Which of 9 crystals of space group P-3m1 has a Young's modulus of 166.1 GPa, to within 7.0 GPa? The Young's modulus is obtained candidate by candidate from MACE-MPA-0 calculations in MACE 0.3.16.

The volume per atom of every candidate is known from earlier calculations and is given in the following table.

| candidate | volume per atom (Å³) |
|---|---|
| Zr4Al2CO | 16.8 |
| Sr3Ti2RuO9 | 12.4 |
| NaLiFe4O6 | 10.7 |
| MnCdTe2 | 27.1 |
| YSc2BiO6 | 14.4 |
| CsRbCl2 | 40.0 |
| Ba2SrZr3O9 | 15.2 |
| TiMo3N4 | 9.9 |
| CoNiTe4 | 23.4 |

Among crystals of space group P-3m1, a larger volume per atom has in earlier results mostly gone together with a lower Young's modulus, and the selection follows this relation. The search begins with CsRbCl2, whose Young's modulus comes out as 8.3 GPa. Since the result is too low, MnCdTe2 is chosen next for its smaller volume per atom (27.1 Å³). Its calculation yields 33.2 GPa. A result below the target calls for a crystal with a smaller volume per atom. The next candidate, Zr4Al2CO (16.8 Å³), gives 168.0 GPa. With its result inside the tolerance, this crystal is the one sought, and no further candidates are examined.